The aim is to find the share of As replaced by P at which the volume per atom of Al4GaAs5 (I-4) equals 20.9 Å³ to within 0.1 Å³. I use PBEsol calculations carried out with VASP. I could only run calculations at 0, 20, 60, 80 and 100 %, so the answer is restricted to these settings.

The initial run at 100 % gives a value of 20.4 Å³.

My first result, obtained at one limit of the settings, was below the target. With only one direction left to explore, I ran 60 % next and obtained 21.3 Å³.

A straight line through the last two runs reaches the target at about 78 %. The nearest available setting is 80 %, which gives 20.9 Å³.

The result agrees with 20.9 Å³ within the tolerance, which concluded the search. In total I made three runs.